Which of 12 crystals that contain tellurium has an effective electron mass of 0.836 mₑ, within 0.030 mₑ? I calculate the effective electron mass one candidate at a time with PBEsol in ABINIT.

The table below lists the band gap of every candidate, taken from earlier calculations.

```
candidate      structure  band gap (eV)
Li2TiTeO6             R3           2.31
Li2ZrTeO6             R3           2.84
Pb2TeS              Pmm2           0.33
BeTe         zinc blende           1.83
Li2HfTeO6             R3           2.99
Mg5Te4Se             I-4           2.29
SrZrTeO2          P4/mmm           1.48
Zn5Te4Se             I-4           1.19
MgZn2TeS2           P3m1           0.43
KInTe2            I4/mcm           0.90
Mg3Zn3TeSe5         P31m           1.63
K3NaTeSeO6            P3           3.83
```

Guide for the choice: in earlier results for crystals that contain tellurium, crystals with a larger band gap have mostly had a larger effective electron mass.

My first run is for MgZn2TeS2. The effective electron mass is 0.148 mₑ.

The result is below the target. Next is Mg5Te4Se, whose band gap is larger at 2.29 eV. It gives 0.168 mₑ.

Below the target, so the next candidate should have a larger band gap. K3NaTeSeO6, at 3.83 eV, gives 1.359 mₑ.

From a straight line through the two latest results, the target lies near a band gap of 3.15 eV. Li2HfTeO6, with 2.99 eV, is closest and gives 0.816 mₑ.

That puts it within the tolerance of the target, so this is the crystal sought, found after four runs.